Crystals of space group P4mm: selection by maximum atomic spin moment

The aim is to find which of 14 crystals of space group P4mm has a maximum atomic spin moment of 4.38 μB, within 0.20 μB. The maximum atomic spin moment is calculated with PBE+U in VASP, one candidate at a time. From earlier calculations, the volume per atom is known for every candidate. The values are shown below.

| candidate | volume per atom (Å³) |
|---|---|
| Gd2Ga7Fe | 19.16 |
| Eu2Zn5Si3 | 19.03 |
| SrCa3Mn2O8 | 12.25 |
| La3YMn2O8 | 14.71 |
| K2NiCuF6 | 13.57 |
| NaMn2SbO6 | 11.83 |
| SrEuMg5Si3 | 23.91 |
| Eu2Co4Si3Ge | 16.27 |
| Sr3CaMn2O8 | 12.94 |
| NaCo2BiO6 | 12.76 |
| Gd2Al6CuHg | 19.77 |
| NaV2SbO6 | 13.75 |
| Gd2Al5Ga2Ag | 20.30 |
| BaEu3Cl4F4 | 21.30 |

Earlier results for crystals of space group P4mm show that those with a larger volume per atom mostly have a larger maximum atomic spin moment. This guides the choice of candidates.

For the first candidate, SrEuMg5Si3, the calculated maximum atomic spin moment is 6.74 μB. This is too high, so the next candidate should have a smaller volume per atom: Gd2Al6CuHg, with 19.77 Å³. It gives 6.94 μB. With Gd2Al6CuHg, the result moves away from the target rather than toward it. The volume per atom is evidently not all that counts, and further candidates are needed. Because the last result is too high, the search moves to a crystal with a smaller volume per atom, namely La3YMn2O8 (14.71 Å³). The result is 4.47 μB. After three runs, La3YMn2O8 is found to meet the target, with a calculated value of 4.47 μB.